Which strain along a shortest lattice vector under uniaxial stress gives Sb2Se3 (single layer) the minimum direct gap I want

I wanted the strain along a shortest lattice vector under uniaxial stress at which Sb2Se3 (single layer) has a minimum direct gap of 0.702 eV, to within 0.008 eV. To find it, I ran PBEsol in VASP 6.6.1. I have 0, +1, +2 and +4 % to choose from when setting up runs, and nothing in between.

First run: 0 %, result 0.780 eV. Since the starting setting was already an extreme one and the result was too high, I could only move in one direction. The next run, with +2 %, gives 0.702 eV. This meets the target of 0.702 eV within the tolerance, and I stopped after two runs.